Which biaxial strain in the (0001) plane gives Al2GaN3 (P3m1) a volume per atom of 10.32 Å³, to within 0.02 Å³? This is determined by calculations with PET-MAD-S 1.6+D3(BJ) in UPET 0.3.1. The available settings are -3, -2, -1 and 0 %, and runs at any other setting are not possible.

At 0 %, the result is 10.63 Å³.

Value too high. The correction follows from the fact that stretching a crystal usually gives it more volume, so −2 % is run next and gives 10.32 Å³. That meets the target of 10.32 Å³. Search complete.